The question here is at which share of Pt replaced by Au the density of Pt (fcc) reaches 21.61 g/cm³, within 0.10 g/cm³. We answer it with PET-OMAD-S calculations in UPET. Runs can be done at 0, 25, 50, 75 and 100 %, but not at any setting in between or beyond.

The first run, at 75 %, gives 19.93 g/cm³.

We are below the target, and with only one run we cannot say which way to go. Trying 50 % gives 20.50 g/cm³.

From a straight line through the two latest results, the target should be reached at about 1 %. Running at 0 %, the nearest option, gives 21.60 g/cm³.

This result is close enough, so no further runs are needed.